### Searching crystals that contain platinum for a given maximum atomic spin moment

Question: which of 8 crystals that contain platinum has a maximum atomic spin moment of 2.9 μB, within 0.1 μB? We calculate the maximum atomic spin moment with r2SCAN in the unnamed code, one candidate at a time. Before these calculations, the structures had been relaxed with LDA. From earlier calculations, the density of states near the Fermi level of each candidate is already known:

\begin{tabular}{lrr}
\hline
candidate & structure & DOS within 0.2 eV of the Fermi level (states/eV per atom) \\
\hline
Fe3CoNiPt & P3m1 & 0.59 \\
CoNiPt2Si2 & R-3m & 0.32 \\
MnCoNi3Pt3 & P-4m2 & 1.18 \\
CoPt & R-3m & 0.84 \\
Co5Pd2Pt & P3m1 & 0.78 \\
FeCo2Pt & C2/m & 0.82 \\
FePt & CsCl type & 1.03 \\
Fe3NiPdPt & P3m1 & 0.61 \\
\hline
\end{tabular}

Earlier results on crystals that contain platinum link the two properties. Where the density of states near the Fermi level is higher, the maximum atomic spin moment is mostly larger as well, and this guides which candidate to try.

First candidate: Fe3NiPdPt. Its maximum atomic spin moment comes out at 3.1 μB.

Above target. Next is Fe3CoNiPt, with a lower density of states near the Fermi level of 0.59 states/eV per atom. Result: 2.9 μB.

That settles it. This crystal is the one looked for.